### Screening crystals of three elements by effective electron mass

Goal: find, among 8 crystals of three elements, a crystal whose effective electron mass is within 0.008 mₑ of 0.272 mₑ. The effective electron mass of each candidate is calculated separately with r2SCAN in the unnamed plane-wave code. Values of band gap from earlier calculations are available for all candidates and are shown in the following table.

| candidate | structure | band gap (eV) |
|---|---|---|
| Si3Sn3N8 | Cc | 1.890 |
| Si4GeC5 | P3m1 | 2.010 |
| SrSnO3 | Pnma | 2.624 |
| Hf3TiO8 | Cmmm | 2.059 |
| MgCdO2 | P4/nmm | 1.319 |
| In4AsP3 | R3m | 0.676 |
| Zn3HgS4 | P3m1 | 1.275 |
| Al4AsP3 | R3m | 1.682 |

Earlier results for crystals of three elements show that those with a larger band gap mostly have a larger effective electron mass. This guides the choice of candidates.

1. First, Si4GeC5 is calculated. Its effective electron mass is 0.359 mₑ.
2. The result exceeds the target. Moving to a smaller band gap, we take Si3Sn3N8 (1.890 eV), which gives 0.338 mₑ.
3. Joining the last two results by a straight line gives a band gap of roughly 1.513 eV. Among those left, Al4AsP3 is nearest at 1.682 eV. It yields 0.323 mₑ.
4. Since the value is above the target, the next candidate has a smaller band gap: MgCdO2 at 1.319 eV, giving 0.269 mₑ.

This crystal meets the target of 0.272 mₑ, and the search stops here.